Finding the biaxial strain in the (0001) plane that gives Pt6RhIr (P-6m2) a set volume per atom

At which biaxial strain in the (0001) plane does the volume per atom of Pt6RhIr (P-6m2) come to 15.221 Å³, within 0.030 Å³? We find out with SevenNet-0 in SevenNet 0.13.0. Only a fixed set of settings is available: -3.6, -2.4, -1.2 and 0 %.

The search starts at 0 %, with a result of 15.403 Å³.

Our current result is too high. Because stretching a crystal usually gives it more volume, we choose -1.2 % next. That run gives 15.227 Å³.

This meets the target of 15.221 Å³. The search ends.